Which of 10 films with (11-20) faces that contain tellurium reaches an electron affinity of 4.086 eV, within 0.030 eV? To answer this, the electron affinity is computed with LDA in SIESTA 5.4.2 for one candidate at a time. These calculations start from structures relaxed in a preceding step with r2SCAN.

Each candidate's band gap has been calculated before, and the table below summarizes these results.

| candidate | crystal structure | film | band gap (eV) |
|---|---|---|---|
| CdHg2Te3(11-20) | P3m1 | 6.9 Å | 1.15 |
| SnPb4TeS4(11-20) | R3m | 4.2 Å | 1.30 |
| ZnCd4Te4Se(11-20) | R3m | 4.5 Å | 2.15 |
| Ge4SnTe4Se(11-20) | R3m | 4.2 Å | 0.88 |
| ZnCdTe2(11-20) | P3m1 | 8.8 Å | 1.83 |
| MgZnCd3Te5(11-20) | R3m | 4.5 Å | 2.36 |
| MgZn2Cd2Te5(11-20) | R3m | 6.7 Å | 1.85 |
| MgHgTe2(11-20) | R3m | 4.6 Å | 2.16 |
| Pb2TeS(11-20) | R-3m | 4.4 Å | 1.41 |
| Zn2HgTe3(11-20) | P3m1 | 6.6 Å | 1.54 |

The choice is guided by earlier results for films with (11-20) faces that contain tellurium, where the electron affinity is mostly smaller when the band gap is larger. Beginning with Pb2TeS(11-20), the workflow obtains an electron affinity of 3.451 eV. The result falls short of the target, so the search moves to Ge4SnTe4Se(11-20), whose band gap of 0.88 eV is smaller. It gives 4.121 eV. This is too high, so the next candidate should have a larger band gap. The choice is CdHg2Te3(11-20), whose band gap is 1.15 eV, and it gives 4.099 eV. With this value the crystal meets the requirement, and no further candidates need to be calculated.